# Search over strain along [1-100] under uniaxial stress for a prescribed transverse strain of Ta3AlC2 (P6_3/mmc)

Using VASP with PBE, we determined which strain along [1-100] under uniaxial stress brings the transverse strain of Ta3AlC2 (P6_3/mmc) to -0.23 %, allowing a deviation of 0.05 %. Runs are available at -2, -1, +1 and +2 % and at no other settings.

The initial setting of -1 % results in 0.23 %.

Given that a crystal that is stretched in one direction usually shrinks across it, and that the value found so far is too high, the search continues at +1 %. The result there is -0.23 %. With the target of -0.23 % now matched within the tolerance, the search ends after two runs.